Among crystals that contain cobalt, a crystal with the wanted density of states near the Fermi level

We are looking among 11 crystals that contain cobalt for one with a density of states near the Fermi level of 0.41 states/eV per atom, to within 0.03 states/eV per atom. Each candidate is calculated separately with PBEsol in CP2K. We did not relax the structures again here. They come from an earlier relaxation with PBE.

Each candidate's mean atomic mass is known in advance and given below.

<table>
<tr><th>candidate</th><th>structure</th><th>mean atomic mass (u)</th></tr>
<tr><td>Al2CoCu</td><td>P-6m2</td><td>44.11</td></tr>
<tr><td>Co2AgSn</td><td>Heusler</td><td>86.11</td></tr>
<tr><td>TiCoSi</td><td>P-62m</td><td>44.96</td></tr>
<tr><td>La3CoBr3</td><td>Pm-3m</td><td>102.20</td></tr>
<tr><td>Fe5Co3</td><td>Cmmm</td><td>57.00</td></tr>
<tr><td>CoCuPt2</td><td>P-6m2</td><td>128.16</td></tr>
<tr><td>Co2Pd</td><td>CdI2 type</td><td>74.76</td></tr>
<tr><td>CoPdRuSi6</td><td>I4mm</td><td>48.33</td></tr>
<tr><td>CoAg</td><td>WC type</td><td>83.40</td></tr>
<tr><td>CoNiSi4</td><td>P4/mmm</td><td>38.33</td></tr>
<tr><td>Ta2Co</td><td>I4/mcm</td><td>140.28</td></tr>
</table>

Earlier results tell us that for crystals that contain cobalt, the density of states near the Fermi level is mostly higher when the mean atomic mass is higher. That guides the choice here.

1. We start with CoAg, which gives 1.05 states/eV per atom.
2. Above target, so we go to CoNiSi4, whose mean atomic mass is lower at 38.33 u. Result: 0.20 states/eV per atom.
3. Fitting a straight line to the last two results gives an estimated mean atomic mass of 49.46 u. CoPdRuSi6, at 48.33 u, is the best match left. It yields 0.41 states/eV per atom.

That meets the target of 0.41 states/eV per atom within the tolerance, and the search stops here.